# Formation energy across crystals that contain yttrium and choice of a crystal with the wanted value

Which of 15 crystals that contain yttrium has a formation energy of -1.4252 eV/atom, within 0.1000 eV/atom? To answer this, the formation energy was calculated for one candidate at a time with PBE in SIESTA 5.4.2.

Each candidate's mean nearest-neighbour distance has been obtained in earlier calculations. The values are summarised in the following table.

| candidate | structure | mean nearest-neighbour distance (Å) |
|---|---|---|
| YHfCoNi | Pmc2_1 | 2.6273 |
| LaYRe4Si2C2 | Amm2 | 2.2309 |
| YNi2Si2 | I4/mmm | 2.4609 |
| La2YAlO6 | P3m1 | 2.2439 |
| NaYS2 | R-3m | 2.8024 |
| YAl2Si2 | P-3m1 | 2.6056 |
| YCu | Pnma | 2.7591 |
| YScAlN3 | P3m1 | 2.2338 |
| Y2Sc3Ga2N7 | Imm2 | 2.2273 |
| Y2Sc3In2N7 | Imm2 | 2.3087 |
| YAlO3 | R32 | 2.0306 |
| La2YAlO6 | P4/mmm | 2.1319 |
| RbYAg8 | C2/m | 2.9048 |
| Y4HfTi2SnO14 | C2/m | 2.0678 |
| Y2In3N5 | Immm | 2.3780 |

Earlier results for crystals that contain yttrium show that those with a larger mean nearest-neighbour distance mostly have a higher formation energy. This trend guided the choice of candidates. The first candidate is YAl2Si2, with a calculated formation energy of -0.4005 eV/atom. As the value is above the target, Y2In3N5 is chosen next for its smaller mean nearest-neighbour distance of 2.3780 Å, and it gives -0.6755 eV/atom. Too high. A crystal with a smaller mean nearest-neighbour distance is chosen, Y2Sc3Ga2N7 (2.2273 Å), and gives -1.4351 eV/atom. Hence this crystal is the one being looked for, and no further candidates need to be examined.